### Protocol: selecting one of the crystals of space group Cm by its minimum direct gap

Using VASP 6.6.1 with PBEsol, I determine which of 11 crystals of space group Cm has a minimum direct gap of 0.5 eV, to within 0.1 eV, by calculating one candidate after another. The mean atomic mass is already known for each candidate:

| candidate | mean atomic mass (u) |
|---|---|
| Mg5Zn3Se4S4 | 47.61 |
| Mg2Zn2Te3S | 74.28 |
| ZnCd5SeS5 | 72.23 |
| Ca2MgCd2HgO6 | 52.16 |
| Sc5GaInN7 | 36.24 |
| B6PN5 | 13.82 |
| ZrHf2TiO8 | 52.01 |
| Bi2Sb2Te3S3 | 114.05 |
| Al5InAs5P | 54.61 |
| Al4In2As5P | 61.93 |
| Al5In3Sb8 | 90.84 |

In earlier results for crystals of space group Cm, the ones with a higher mean atomic mass have mostly shown a smaller minimum direct gap. This guides which candidate I try next. I begin with Ca2MgCd2HgO6 and obtain a minimum direct gap of 0.8 eV. The value is above the target. I move to Al4In2As5P, whose mean atomic mass is higher (61.93 u), and obtain 1.2 eV. The result for Al4In2As5P moved away from the target, against the rule of thumb. The mean atomic mass is clearly not all that counts. I continue the search. With the result above the target, I go to a higher mean atomic mass and calculate Al5In3Sb8 (90.84 u). It gives 0.7 eV. A straight line through the last two results puts the target at a mean atomic mass of about 102.40 u. Among the remaining candidates, Bi2Sb2Te3S3 comes nearest (114.05 u). It gives 0.5 eV. With this crystal the target is met, and I end the search after four runs.